Search among 8 crystals of space group P-6m2 for one with a minimum direct gap of 4.795 eV, with a tolerance of 0.060 eV. The minimum direct gap of each candidate is calculated in turn, with revTPSS in VASP 6.6.1. The geometries used here come from an earlier relaxation with r2SCAN.

Candidates and their known mean atomic mass:

```
candidate  mean atomic mass (u)
KCaCO3F                   22.60
Lu2BeP2S                  75.49
CsCa4AsO3                 46.24
NaCa4AsO3                 34.02
Y2BeP2S                   46.81
Sc2AlInO6                 32.77
RbCa4AsO3                 40.97
KCa4AsO3                  35.81
```

Guiding the choice: in earlier results for crystals of space group P-6m2, those with a higher mean atomic mass mostly had a smaller minimum direct gap.

1. A first calculation on RbCa4AsO3 returns 1.842 eV.
2. Below target, so the next pick is KCaCO3F, whose mean atomic mass, 22.60 u, is lower. Result: 4.837 eV.

This is the crystal we were looking for, so the search stops here.